Finding the pressure that gives Si5GeC6 (P3m1) the wanted lattice parameter a

At what pressure does the lattice parameter a of Si5GeC6 (P3m1) come to 3.0877 Å, within 0.0010 Å? This is settled by calculations with UPET using PET-MAD-S 1.6. Only the settings 0, 2, 4 and 6 GPa are accessible to the calculations, which restricts the comparison to these points.

A calculation at 0 GPa provides the starting value of 3.1073 Å. The result so far was too high, and since pressure usually shortens the lattice parameters, the next run used 2 GPa, which gave 3.0974 Å. A linear estimate based on the two latest runs gives roughly 4.0 GPa, and the calculation at the closest available setting, 4 GPa, returns 3.0879 Å. Since this meets the target of 3.0877 Å within the tolerance, the search ended here, having required three runs in all.